Calculations with r2SCAN+D3(BJ) in GPAW 26.7.0 are run on 14 crystals that contain oxygen, one after the other, until one has a density of 4.398 g/cm³ within 0.200 g/cm³. For each candidate, the mean atomic mass is known in advance. The values are:

```
candidate  structure  mean atomic mass (u)
MgSnO2            Pm                  43.8
MgSn5O6           Cm                  59.5
ScHO2           R-3m                  19.5
ZnO         wurtzite                  40.7
GaInO3           R3c                  46.5
SnO           P4/nmm                  67.4
MgGeO3          P4mm                  29.0
CdMoTeO6     P-42_1m                  48.0
CaPbO2         P-6m2                  69.8
SiO2           Fd-3m                  20.0
H2O           P4_2nm                   6.0
Cu2O           Pn-3m                  47.7
Ba3MgO         Pm-3m                  90.5
CdSnO2          P4mm                  65.8
```

Earlier data on crystals that contain oxygen show a trend. A higher mean atomic mass mostly comes with a higher density.

SiO2 is calculated first. The density is 1.943 g/cm³. The value is below the target, so we pick a higher mean atomic mass. Cu2O has 47.7 u and gives 6.197 g/cm³. The linear estimate for the mean atomic mass is about 36.0 u. ZnO comes closest among the remaining candidates, at 40.7 u. Result: 5.798 g/cm³. The result exceeds the target. We move to MgGeO3, with a lower mean atomic mass of 29.0 u, and get 4.331 g/cm³. This crystal is the one that was looked for.